A search by Fermi velocity among crystals that contain molybdenum

This search goes through 10 crystals that contain molybdenum to find a Fermi velocity of 5.937 ×10⁵ m/s, within 0.100 ×10⁵ m/s. We calculate the Fermi velocity with TPSS in VASP for one crystal at a time. The crystal structures come from an earlier relaxation with r2SCAN. The following table shows the mean atomic mass, known in advance for every candidate.

| candidate | mean atomic mass (u) |
|---|---|
| NbW2Mo (P2/m) | 139.13 |
| TiMo (Cmme) | 71.91 |
| NbMo (R-3m) | 94.43 |
| ZrMoN2 (R-3m) | 53.80 |
| AgMo (Cmme) | 101.91 |
| AlMoN2 (P3m1) | 37.74 |
| TiMoSiC (R3m) | 45.98 |
| ZrMoSiGe (Pmmm) | 71.97 |
| WMoN2 (Imm2) | 76.95 |
| NbMo (Cmme) | 94.43 |

To choose among the candidates, the search uses what earlier results show for crystals that contain molybdenum, namely that a higher mean atomic mass mostly comes with a higher Fermi velocity. The search starts with NbMo (Cmme), whose Fermi velocity comes out as 6.141 ×10⁵ m/s. This is too high, so the next candidate has a lower mean atomic mass: WMoN2, with 76.95 u. It gives 5.883 ×10⁵ m/s. That matches the target of 5.937 ×10⁵ m/s, and the search stops after two runs.